**Target density of states near the Fermi level of TaSi2 (P6_222): determination of the thickness of a film with (0001) faces**

The thickness of a film with (0001) faces is sought at which TaSi2 (P6_222) has a density of states near the Fermi level of 0.556 states/eV per atom within 0.020 states/eV per atom. Each run is a PBE calculation in SIESTA. Runs can be performed at 6.6, 11, 15.4 and 19.8 Å and at no other setting.

At 6.6 Å, the first result is 0.871 states/eV per atom. Since the first run, at an extreme setting, came out too high, only the settings on one side remain. Setting 11 Å follows and gives 0.728 states/eV per atom.

Not far enough yet. Continuing to 19.8 Å gives 0.554 states/eV per atom. The target 0.556 states/eV per atom is met within the tolerance, which ends the search after three runs.

All runs described above, in order of execution:

```
thickness (Å)  DOS within 0.2 eV of the Fermi level (states/eV per atom)
6.6                                                                0.871
11                                                                 0.728
19.8                                                               0.554
```